Screening crystals of two elements by density

Among 10 crystals of two elements, we look for a density of 5.446 g/cm³, within 0.400 g/cm³. Calculations with PBE in Quantum ESPRESSO test the candidates one after another.

The table lists the known mean atomic mass of each candidate:

| candidate | mean atomic mass (u) |
|---|---|
| Al3Cu (Cu3Au type) | 36.1 |
| Co2Ir (I4/mmm) | 103.4 |
| V5Si3 (P6_3/mcm) | 42.4 |
| Hf3N2 (R3m) | 112.7 |
| In3Ru (P4_2/mnm) | 111.4 |
| AgPd (P4/mmm) | 107.1 |
| NiAu3 (Cu3Au type) | 162.4 |
| Ta2Be (I4/mcm) | 123.6 |
| AlP (zinc blende) | 29.0 |
| Ta2Si (CdI2 type) | 130.0 |

We can use a trend here. Earlier results for crystals of two elements show that the density is mostly higher where the mean atomic mass is higher. This points to the next candidate. We start with Ta2Si. The result is 12.222 g/cm³. Too high. We move to a lower mean atomic mass and pick V5Si3 (42.4 u). The result is 5.313 g/cm³. This is within the tolerance. It is the crystal we were looking for.